Searching crystals of four elements for a crystal with the wanted effective hole mass

Among 12 crystals of four elements, I look for one with an effective hole mass of 0.556 mₑ, within 0.050 mₑ, calculating one candidate at a time with r2SCAN in VASP 6.6.1.

The table below lists the band gap of each candidate from earlier calculations.

```
candidate    structure  band gap (eV)
Al3Ga2In2P7      I-4m2            1.9
Al12Sb2AsP9         Cm            0.8
LaCuTeO         P4/nmm            1.5
Li2AlGaSe4          Pc            3.0
AlCd2AgTe4        Amm2            0.6
MgZnCd2S4           Cm            2.2
Sc2ZrS2N2        P-6m2            0.9
SiGeS3O             P1            3.2
Lu2TaNbO8         Immm            2.8
AlGaAg2Te4          Pc            1.0
La2TaAlO7         Cmmm            1.2
ZnInSiN3            Cc            2.0
```

Among crystals of four elements, a larger band gap mostly goes with a larger effective hole mass, according to earlier results. That guides which candidate I try. My first calculation is for Sc2ZrS2N2 and gives 0.283 mₑ. That is too low, so I take a crystal with a larger band gap next: LaCuTeO, whose band gap is 1.5 eV. It gives 0.480 mₑ. Going by a straight line through the last two results, the target lies near a band gap of 1.7 eV. The closest remaining candidate is Al3Ga2In2P7, at 1.9 eV, which gives 0.285 mₑ. Al3Ga2In2P7 goes the wrong way, contrary to the rule of thumb. The band gap alone does not decide the result. Since the result lies below the target, I pick MgZnCd2S4, whose band gap is larger at 2.2 eV. It gives 0.478 mₑ. Since the result lies below the target, I pick Li2AlGaSe4, whose band gap is larger at 3.0 eV. It gives 0.547 mₑ. This meets the target 0.556 mₑ within the tolerance, and the search ends with this crystal.